# Matching a prescribed refractive index within a set of crystals that contain fluorine

Aim: a crystal among 10 crystals that contain fluorine with a refractive index of 1.663, within 0.010. Method: r2SCAN+D3(BJ) in the unnamed code, one candidate at a time. From earlier calculations I already have the minimum direct gap for every candidate:

| candidate | minimum direct gap (eV) |
|---|---|
| SrClF (P4/nmm) | 6.49 |
| CaClF (P4/nmm) | 6.29 |
| BaClF (P4/nmm) | 5.93 |
| SrCa2F6 (I4/mmm) | 7.94 |
| TiZnF6 (R-3) | 4.62 |
| SnAs2H22C16Br6F2 (P-1) | 2.34 |
| HfZnF6 (R-3) | 7.39 |
| MgF2 (rutile) | 8.14 |
| BaYSe2F (P4/mmm) | 2.22 |
| Cs2SiF6 (Fm-3m) | 8.20 |

In earlier results for crystals that contain fluorine, the ones with a larger minimum direct gap have mostly shown a lower refractive index. This guides which candidate I try next.

I begin with MgF2 and obtain a refractive index of 1.398. With the result below the target, I go to a smaller minimum direct gap and calculate BaClF (5.93 eV). It gives 1.684. I estimate with a straight line through the last two results that the target lies at a minimum direct gap of about 6.09 eV. The nearest remaining candidate, CaClF (6.29 eV), gives 1.707. The result for CaClF went against the expected direction, so the minimum direct gap is not all that matters. I carry on with the search. With the result above the target, I go to a larger minimum direct gap and calculate HfZnF6 (7.39 eV). It gives 1.504. A straight line through the last two results puts the target at a minimum direct gap of about 6.53 eV. Among the remaining candidates, SrClF comes nearest (6.49 eV). It gives 1.667. The result is close enough to 1.663, so this crystal is my answer.